Which of 14 crystals that contain germanium has a maximum zone-centre phonon frequency without LO shift of 630.2 cm⁻¹, within 20.0 cm⁻¹? Maximum zone-centre phonon frequency without LO shift is calculated for one candidate at a time with MACE-MPA-0 in MACE 0.3.16.

Known values of mean atomic mass for all candidates:

| candidate | structure | mean atomic mass (u) |
|---|---|---|
| Sr4GeTe4Se | R3m | 101.25 |
| CoNiGe4 | P4/nmm | 68.02 |
| Be2GeSnAs4 | I-4 | 63.63 |
| Si5Ge4C | R3m | 44.30 |
| NiPtGe | Pmmn | 108.80 |
| Li2GeSe3 | Cm | 53.90 |
| Ba3HfGeO7 | I4mm | 64.59 |
| Ni7Si2Ge2 | P3m1 | 55.66 |
| Ta2WSi4Ge2 | C2 | 89.26 |
| Ti2Ta2Si3Ge | Pmm2 | 76.81 |
| BaGeSO2 | P4/mmm | 54.80 |
| Zr3GeO8 | C2/m | 39.52 |
| LuCo2SiGe | I4mm | 78.71 |
| Ge3Sn4Pb | Pm | 112.49 |

Among crystals that contain germanium, a higher mean atomic mass has mostly gone with a lower maximum zone-centre phonon frequency without LO shift in earlier results, and the search uses this.

The first candidate is Zr3GeO8. Its maximum zone-centre phonon frequency without LO shift is 735.9 cm⁻¹. The value is too high. Li2GeSe3, whose mean atomic mass is higher at 53.90 u, is calculated next and gives 450.7 cm⁻¹. Linear estimate from the last two results: mean atomic mass ≈ 44.85 u. Nearest remaining candidate: Si5Ge4C (44.30 u), result 636.6 cm⁻¹. This crystal fits the search, which ends after three runs.